This search goes through 14 films with (100) faces looking for a work function of 5.51 eV (tolerance 0.08 eV). Each candidate is calculated on its own, using PBE in VASP.

From earlier calculations we already know the mean nearest-neighbour distance for every candidate. Here they are:

\begin{tabular}{lrrr}
\hline
candidate & crystal structure & film & mean nearest-neighbour distance (Å) \\
\hline
NiPdGe2(100) & Pmn2\_1 & 7.1 Å & 2.40 \\
In5Bi3P2(100) & – & 12 Å, P at the surface & 2.84 \\
NiCu2(100) & C2/m & 15.2 Å & 2.48 \\
Ta2WMo3(100) & – & 10 Å, W at the surface & 2.67 \\
Pd2SiGe(100) & Pmn2\_1 & 6.9 Å & 2.43 \\
Al4RuMo(100) & Cmmm & 6.8 Å & 2.62 \\
WP(100) & – & 9 Å, P at the surface & 2.45 \\
Zr2Al3Ir3(100) & – & 8 Å, Ir at the surface & 2.56 \\
V3Mn3S2O10(100) & – & 10 Å, S at the surface & 1.92 \\
Pd3GeSn2(100) & – & 9 Å, Ge at the surface & 2.64 \\
BaCa2Si3(100) & – & 8 Å, Ca at the surface & 2.82 \\
TiMo3N2(100) & Imm2 & 4.2 Å & 2.08 \\
MoO2(100) & P4\_2/mnm & 9.3 Å & 1.94 \\
VO2(100) & P4\_2/mnm & 4.6 Å & 1.80 \\
\hline
\end{tabular}

Among films with (100) faces, a larger mean nearest-neighbour distance mostly goes with a smaller work function in earlier results. We use that to guide the choice.

We started with Zr2Al3Ir3(100). Its work function comes out at 4.15 eV. That falls short. Trying a smaller mean nearest-neighbour distance with VO2(100) (1.80 Å) gives 5.52 eV. VO2(100) meets the target with 5.52 eV, after two runs.